This search looks for the biaxial strain in the (001) plane at which the density of Pd2As (Cmc2_1) equals 9.99 g/cm³, to within 0.01 g/cm³. All runs are done with SevenNet-0 in SevenNet. Runs can only be done at -1.5, -0.75, +0.75 and +1.5 %.

The first run, at -1.5 %, gives 10.02 g/cm³. So far the result is too high. It is known that stretching a crystal usually lowers its density. This points to -0.75 % as the next setting, which gives 9.99 g/cm³. That meets the target within the tolerance, so the search finishes with two runs.